Calculations with PBE in VASP 6.6.1 are used to find the thickness of a film with (001) faces for which KNaTe (Pnma) attains an ionisation energy of 3.550 eV, to within 0.006 eV. The settings considered here are restricted to 4.7, 9.4, 14.1 and 18.7 Å.

An initial run is made at 9.4 Å and results in 3.479 eV.

As the value lies below the target and one run alone does not indicate the trend, 18.7 Å is tried next, giving 3.563 eV.

With the target lying between the values at 9.4 Å and 18.7 Å, the next calculation is performed at 14.1 Å and results in 3.547 eV.

With this value, the target of 3.550 eV is met within the tolerance, so the search was ended after three runs.